The aim is to find the biaxial strain in the (11-20) plane at which ZnS (P6_3mc) has a minimum direct gap of 2.06 eV, within 0.01 eV. The runs use AM05 in VASP 6.6.1. The geometries come from an earlier relaxation with r2SCAN. Calculations are available only at -0.8, 0, +0.8 and +1.6 %.

At 0 %, the first result is 2.15 eV. This exceeds the target. A second run is needed to find the direction. At +0.8 %, the value is 2.06 eV. This is close enough to the target. The search took two runs in all.